## Selecting among crystals that contain aluminium by minimum direct gap

There are 12 crystals that contain aluminium to choose from. The aim is a minimum direct gap of 2.20 eV, within 0.08 eV. Candidates are calculated one after the other with rev-vdW-DF2 in VASP. The following table lists the formation energy of the candidates. Each value is taken from earlier calculations.

<table>
<tr><th>candidate</th><th>structure</th><th>formation energy (eV/atom)</th></tr>
<tr><td>AlGaBN3</td><td>Cmcm</td><td>-0.714</td></tr>
<tr><td>AlB3P2N2</td><td>Cm</td><td>-0.524</td></tr>
<tr><td>AlBAsN</td><td>Amm2</td><td>-0.551</td></tr>
<tr><td>AlGePS</td><td>P3m1</td><td>-0.521</td></tr>
<tr><td>InAlN2</td><td>P3m1</td><td>-0.493</td></tr>
<tr><td>AlB3As2N2</td><td>Pmm2</td><td>-0.039</td></tr>
<tr><td>Al3B3PN5</td><td>P-6m2</td><td>-0.410</td></tr>
<tr><td>AlBN2</td><td>Pmma</td><td>-0.919</td></tr>
<tr><td>AlB3N4</td><td>P-6m2</td><td>-0.683</td></tr>
<tr><td>Al2B3N5</td><td>Fmm2</td><td>-1.094</td></tr>
<tr><td>AlB3P4</td><td>Pmm2</td><td>0.075</td></tr>
<tr><td>Al4TeSe2S</td><td>P3m1</td><td>-0.673</td></tr>
</table>

Earlier results for crystals that contain aluminium show a pattern. Those with a higher formation energy mostly have a smaller minimum direct gap. This guides our choice among them.

1. Al3B3PN5 is the first candidate. It gives a minimum direct gap of 0.22 eV.
2. This result is too low. A crystal with a lower formation energy is tried next. That is Al2B3N5, with a formation energy of -1.094 eV/atom. It gives 3.28 eV.
3. By a straight line through the last two results, the target lies near a formation energy of -0.853 eV/atom. We take AlBN2, whose formation energy of -0.919 eV/atom is closest among those left. It gives 2.63 eV.
4. Drawing a straight line through the two latest results gives a formation energy of about -0.803 eV/atom. The nearest candidate left is AlGaBN3, with a formation energy of -0.714 eV/atom. Its result is 2.35 eV.
5. A linear estimate from the last two results points to a formation energy of about -0.604 eV/atom. The closest remaining candidate is AlBAsN, with -0.551 eV/atom. Its result is 2.21 eV.

This is within the tolerance of the target. This crystal is the one we were looking for.